Finding the biaxial strain in the (001) plane at which ZnGa2Se4 (Ama2) reaches a set density

Sought is the biaxial strain in the (001) plane that brings the density of ZnGa2Se4 (Ama2) to 5.076 g/cm³, to within 0.005 g/cm³, as calculated with PET-MAD-S 1.6 in UPET. Runs can be done only at -1, -0.5, 0, +0.5 and +1 %.

Starting at +0.5 %, the result is 5.055 g/cm³. So far the result is too low, and stretching a crystal usually lowers its density. This points to -0.5 % as the next setting. It gives 5.108 g/cm³.

By a linear estimate from the last two runs, the target lies near +0.10 %. The closest setting available, 0 %, gives 5.079 g/cm³. That result is close enough to the target of 5.076 g/cm³, and the search stops after three runs.